At which pressure does the mean nearest-neighbour distance of Al12CuRu (Amm2) reach 2.489 Å, within 0.003 Å? PBEsol calculations in the unnamed code are used to find out. Runs are available only at 0, 2.5, 5 and 10 GPa.

Run 1 at 0 GPa: 2.558 Å. The current value is too high, and pressure usually brings the atoms closer together. This points to 5 GPa as the next setting. It gives 2.521 Å. The last two results, joined by a straight line, point to about 9.3 GPa. We run the nearest available setting, 10 GPa, and obtain 2.490 Å. The value falls inside the tolerance, and the search ends here.